Biaxial strain in the (001) plane as a control on the strain normal to the plane of Zr3HfO8 (P-4m2)

The task is to find the biaxial strain in the (001) plane at which the strain normal to the plane of Zr3HfO8 (P-4m2) reaches 0.663 %, within 0.060 %, using PBE calculations in Quantum ESPRESSO 7.5. The available settings were limited to -1.5, -0.75, +0.75 and +1.5 %.

At +1.5 %, the first run yields -0.562 %. So far the result is too low, and because a crystal that is stretched in a plane usually gets thinner across it, the search moves to -0.75 %. There the calculation gives 0.328 %. Linear estimation from the last two runs gives about -1.60 %. At -1.5 %, the closest setting available, the result is 0.698 %. This is within the tolerance, and the search ends after three runs.